Search among crystals of space group C2 for a given formation energy

The task is to find which of 9 crystals of space group C2 has a formation energy of −2.21 eV/atom, within 0.08 eV/atom. Single-candidate runs with PBEsol in GPAW are used.

Candidates and their known mean atomic mass:

```
candidate      mean atomic mass (u)
ZrSi5Ge6                         56
Zn4Ge2SnPbAs8                    83
Si2Ge3SnN8                       36
YInSi2O7                         34
Na6HS2Cl                         24
MgZn5O6                          37
AlGa2In2As5                      77
CdSn2TeSe2                      106
GeSn3F8                          48
```

Earlier results for crystals of space group C2 show that those with a higher mean atomic mass mostly have a higher formation energy. This guides the choice of candidates.

YInSi2O7 is taken first. Result: −2.77 eV/atom.

Below target, so the next choice is GeSn3F8, with a higher mean atomic mass of 48 u. It yields −2.20 eV/atom.

With a deviation from −2.21 eV/atom inside the tolerance, this crystal is the one sought.